This entry records a search among 8 crystals that contain tin for one with a volume per atom of 14.356 Å³, within 0.500 Å³. Candidates are calculated one after another with PBE, using VASP.

For each candidate, the mean atomic mass is known in advance:

```
candidate,mean atomic mass (u)
SnSb7 (R3m),121.4
LiPt2Sn (P6_3/mmc),129.0
ZnSnO2 (P-4m2),54.0
Ni12Sn3Pb (P4/mmm),79.2
SrZnSn2O6 (P4/mmm),48.6
Al2Ga2SnO8 (C2/m),33.9
HfSnS4 (I2_12_12_1),70.9
CdPt2Sn (P-6m2),155.3
```

Earlier results for crystals that contain tin show that those with a higher mean atomic mass mostly have a larger volume per atom, which guides the choice of candidate.

SnSb7 is tried first and gives 31.620 Å³.

The result exceeds the target, so a crystal with a lower mean atomic mass is needed. Al2Ga2SnO8, with 33.9 u, gives 11.356 Å³.

A straight line through the last two results puts the target at a mean atomic mass of about 46.9 u. Of the candidates left, SrZnSn2O6 comes nearest (48.6 u), and it gives 13.476 Å³.

The last two results, joined by a straight line, reach the target at a mean atomic mass of approximately 54.7 u. The next candidate is therefore ZnSnO2 (54.0 u), giving 15.811 Å³.

Search closed after four runs. On the evidence gathered, the wanted mean atomic mass should lie between 48.6 u and 54.0 u. None of the candidates not yet calculated falls in that window. Of those calculated, SrZnSn2O6 came nearest, at 13.476 Å³.